The candidates are 10 crystals that contain mercury, and the target is a volume per atom of 31.230 Å³, within 0.500 Å³. Calculations with PET-MAD-S 1.6 in UPET treat them one at a time.

For all candidates, the mean atomic mass is available beforehand:

```
candidate              mean atomic mass (u)
Zn4HgS5 (I-4m2)                          62
Cu2HgPbTe4 (I-42m)                      131
Ga2InHg3C3 (P-62m)                       99
HgTe (wurtzite)                         164
Hg2S (Pn-3m)                            144
CdHgS2 (Pmn2_1)                          94
Cu2HgSiSe4 (I-42m)                       84
ScHgGe (half-Heusler)                   106
CaHgBr3 (R3c)                            96
Hg2GeSnAs3P (P1)                        106
```

Earlier results for crystals that contain mercury show that those with a higher mean atomic mass mostly have a larger volume per atom, and this guides the choice of candidates. The first candidate is Zn4HgS5, with a volume per atom of 20.759 Å³. The next candidate, ScHgGe, has a higher mean atomic mass of 106 u, chosen because the last result was too low. Its result is 22.390 Å³. Since the result falls short of the target, the next choice is Hg2S, whose mean atomic mass of 144 u is higher. It yields 34.403 Å³. Joining the last two points by a straight line gives about 134 u as the mean atomic mass for the target. Among those left, Cu2HgPbTe4 at 131 u is nearest, with a result of 31.391 Å³. With this result the crystal sought is found, and no further candidates are examined.